**Gallium vacancies selected by their defect formation energy**

Using r2SCAN+rVV10 in the unnamed code, we calculate the defect formation energy of 8 gallium vacancies one at a time until one reaches 6.678 eV, within 0.200 eV.

Each candidate's outward shift of the neighbours is known from earlier calculations. These values are shown below.

| candidate | crystal structure | defect | mean outward shift of neighbours (Å) |
|---|---|---|---|
| Lu3GaO6 | R-3 | Ga vacancy (site 2 of 2), cell of 39 atoms | 0.16 |
| Ga8Se5S3 | P3m1 | Ga vacancy (site 1 of 8), cell of 47 atoms | 0.01 |
| Al3Ga5N8 | P3m1 | Ga vacancy (site 5 of 5), cell of 47 atoms | 0.18 |
| GaInS3 | R3c | Ga vacancy, cell of 39 atoms | 0.07 |
| Mn2Ga2S5 | P-3m1 | Ga vacancy, cell of 35 atoms | -0.12 |
| Al4Ga4Sb5As3 | Cm | Ga vacancy (site 2 of 4), cell of 31 atoms | -0.22 |
| Sc3Ga2InN6 | Cm | Ga vacancy (site 2 of 2), cell of 23 atoms | 0.14 |
| GaIn3Se4 | P3m1 | Ga vacancy, cell of 31 atoms | -0.52 |

Earlier results for gallium vacancies show that those with a larger outward shift of the neighbours mostly have a higher defect formation energy. This trend guides the choice among the candidates. We begin with the Ga vacancy in Lu3GaO6, for which the calculation gives 10.031 eV. Since the value is too high, we move to a crystal with a smaller outward shift of the neighbours, namely the Ga vacancy in Al4Ga4Sb5As3 at -0.22 Å. Its result is 2.676 eV. Drawing a straight line through the two most recent results, the target corresponds to an outward shift of the neighbours of roughly -0.01 Å. Of the candidates left, the Ga vacancy in Ga8Se5S3 (0.01 Å) is nearest, and its result is 3.618 eV. This is too low, so a crystal with a larger outward shift of the neighbours is chosen next: the Ga vacancy in Sc3Ga2InN6, with an outward shift of the neighbours of 0.14 Å. It gives 6.548 eV. This crystal is therefore the one being looked for, and the search stops.